**Finding the biaxial strain in the (001) plane at which CeO2 (fluorite) reaches a given density**

The density of CeO2 (fluorite) depends on the biaxial strain in the (001) plane. We seek the setting that gives 7.483 g/cm³, within 0.020 g/cm³, using calculations with PBEsol in VASP 6.6.1. The admissible settings for a run are -2, -1, 0, +1 and +2 %. No other values can be treated.

Starting at 0 %, we obtain 7.269 g/cm³. As the value found so far is too low and stretching a crystal usually lowers its density, the search continues with -1 %. The result at this setting is 7.370 g/cm³. A straight line through the last two runs reaches the target at about -2.1 %. The nearest available setting is -2 %, which gives 7.472 g/cm³. This lies within the tolerance of the target, and the search ends here after three runs.